The task is to find the biaxial strain in the (001) plane that brings the density of SiGe3Sn2 (Imm2) to 5.40 g/cm³, within 0.01 g/cm³, using LDA in CP2K 2026.2. Before guessing, remember that the setting can only be -1, -0.5, 0, +0.5 and +1 %, because those are the runs we are able to do.

At 0 %, the first calculation comes out at 5.37 g/cm³. We are too low at this point. The physics helps here: stretching a crystal usually lowers its density. So we move to −1 %, and that gives 5.43 g/cm³. Put a straight line through the last two results and it crosses the target around −0.50 %. The closest setting on offer is −0.5 %, which gives 5.40 g/cm³. So we are within the tolerance of the target and can stop here.

All the runs just described are collected below, in the order they were carried out.

```
strain (%)  density (g/cm³)
0                      5.37
−1                     5.43
−0.5                   5.40
```